## Picking one of the crystals that contain tantalum by its formation energy

Question: which of 9 crystals that contain tantalum reaches a formation energy of -0.5212 eV/atom, within 0.0300 eV/atom? Candidates are taken one by one and calculated with PET-OMAD-S in UPET. The mean nearest-neighbour distance of each candidate is known from earlier calculations:

| candidate | structure | mean nearest-neighbour distance (Å) |
|---|---|---|
| Ta2AlCu | Pmmm | 2.721 |
| TaNb2WB4 | R3m | 2.264 |
| Ta3NbC4 | Pmmm | 2.211 |
| TaVC2 | P4/mmm | 2.151 |
| Ti2TaNbRu4 | P4/mmm | 2.679 |
| TaNbN2 | Pmm2 | 2.206 |
| TaWMoAs3 | P3m1 | 2.552 |
| Zr2TaC3 | I4/mmm | 2.250 |
| TiTa | R-3m | 2.895 |

In previous results for crystals that contain tantalum, the formation energy is mostly higher when the mean nearest-neighbour distance is larger. That trend guides which candidate to try.

The search begins with TiTa, whose formation energy is 0.1363 eV/atom.

Too high, so a smaller mean nearest-neighbour distance is wanted next. TaWMoAs3, with 2.552 Å, gives -0.2567 eV/atom.

From the last two results, a straight line meets the target at a mean nearest-neighbour distance of roughly 2.321 Å. Among those left, TaNb2WB4 is nearest with 2.264 Å, and its result is -0.5136 eV/atom.

So this crystal meets the target -0.5212 eV/atom, and no further candidates need to be checked.